My aim was to find a crystal among 13 crystals of space group R3m that contain oxygen with a mean nearest-neighbour distance of 2.117 Å, allowing a deviation of 0.010 Å. Each candidate was calculated separately with r2SCAN+rVV10 in VASP 6.6.1.

Before calculating anything, I listed the known mean atomic mass of every candidate.

| candidate | mean atomic mass (u) |
|---|---|
| MgSO | 24.12 |
| TiBiO3 | 60.97 |
| Zn3GeO4 | 41.60 |
| MgTiO3 | 24.03 |
| KNbO3 | 36.00 |
| PbTiO3 | 60.61 |
| CaTiO3 | 27.19 |
| SrTiO3 | 36.70 |
| PbZrO3 | 69.28 |
| AlInO3 | 37.96 |
| NaCNO | 16.25 |
| SnPbO3 | 74.78 |
| BiFeO3 | 62.56 |

Earlier results for crystals of space group R3m that contain oxygen show that those with a higher mean atomic mass mostly have a larger mean nearest-neighbour distance. I used this to guide my choice.

The search started with PbTiO3, whose mean nearest-neighbour distance turned out to be 2.001 Å.

This was too low, so I chose a crystal with a higher mean atomic mass next: SnPbO3, whose mean atomic mass is 74.78 u. It gave 2.115 Å.

This crystal is the one I was looking for, so the search ended there.